Which biaxial strain in the (001) plane brings the density of Pd4Mo (I4/m) to 11.573 g/cm³, give or take 0.010 g/cm³? The answer comes from r2SCAN calculations in VASP. Results are available for 0, +1, +2 and +3 %, and nowhere in between.

At 0 %, the starting run gives 11.652 g/cm³. So far the result is too high, and stretching a crystal usually lowers its density. This points to +2 % as the next setting. It gives 11.488 g/cm³. Following a straight line through the last two points, the target should be reached near +1.0 %. At +1 %, the closest available setting, the result is 11.568 g/cm³. With the target of 11.573 g/cm³ met within the tolerance, the search ends.

Below is a record of each run described so far, listed in the order in which it was carried out.

| strain (%) | density (g/cm³) |
|---|---|
| 0 | 11.652 |
| 2 | 11.488 |
| 1 | 11.568 |